## Looking through crystals of space group R3m that contain nitrogen for a crystal of the right formation energy

We want to find, among 10 crystals of space group R3m that contain nitrogen, one with a formation energy of -0.637 eV/atom (within 0.060 eV/atom). Each candidate is calculated in turn using r2SCAN in the unnamed plane-wave code.

Here is the volume per atom for each candidate, taken from earlier calculations:

<table>
<tr><th>candidate</th><th>volume per atom (Å³)</th></tr>
<tr><td>Al5As2P2N</td><td>19.274</td></tr>
<tr><td>GaN</td><td>11.372</td></tr>
<tr><td>Y3Sc4N7</td><td>12.767</td></tr>
<tr><td>ZrTiN2</td><td>13.590</td></tr>
<tr><td>Ga4P3N</td><td>17.975</td></tr>
<tr><td>Ga7Sb6N</td><td>26.419</td></tr>
<tr><td>Y2ScInN4</td><td>13.304</td></tr>
<tr><td>Y2ScAlN4</td><td>12.216</td></tr>
<tr><td>Ga3In2N5</td><td>13.022</td></tr>
<tr><td>TiAlCN</td><td>9.432</td></tr>
</table>

In crystals of space group R3m that contain nitrogen, the volume per atom and formation energy have tended to move together in earlier results: a larger volume per atom mostly means a higher formation energy. That guides the search. The first candidate, Y3Sc4N7, gives -2.044 eV/atom. Since the result is too low, I moved to a crystal with a larger volume per atom, namely Al5As2P2N (19.274 Å³), which gives -0.617 eV/atom. This crystal matches the target within tolerance, which ends the search.